## Determination of the strain along [001] under uniaxial stress required for a target volume per atom in Zn4SeS3 (Pm)

Calculations at the PBEsol level with VASP 6.6.1 were used to find the strain along [001] under uniaxial stress for which the volume per atom of Zn4SeS3 (Pm) equals 20.06 Å³ to within 0.01 Å³. No runs are possible at settings other than -0.75, 0, +0.75 and +1.5 %.

A first run at 0 % gave 20.01 Å³.

The value obtained so far was too low. Since stretching a crystal usually gives it more volume, the search moved to +0.75 %, which gave 20.07 Å³.

The target of 20.06 Å³ is thus met within the tolerance, and the search was concluded after two runs.